Determination of the thickness of a film with (001) faces at which Fe (bcc) attains a target net spin moment per atom

The aim was to find the thickness of a film with (001) faces at which the net spin moment per atom of Fe (bcc) reached 2.49 μB within 0.01 μB. This was determined from PBE calculations in Quantum ESPRESSO 7.5. The grid of settings comprised 5.7, 8.5, 11.3 and 14.2 Å only.

The initial setting was 11.3 Å, giving 2.58 μB. As the first result lay above the target and its dependence on the setting was not yet known, the next run was made at 8.5 Å. This gave 2.67 μB. The last step had moved in the wrong direction, so the next run was made on the other side, at 14.2 Å. It gave 2.49 μB. This agreed with the target of 2.49 μB within the tolerance, and no more runs were needed after three runs.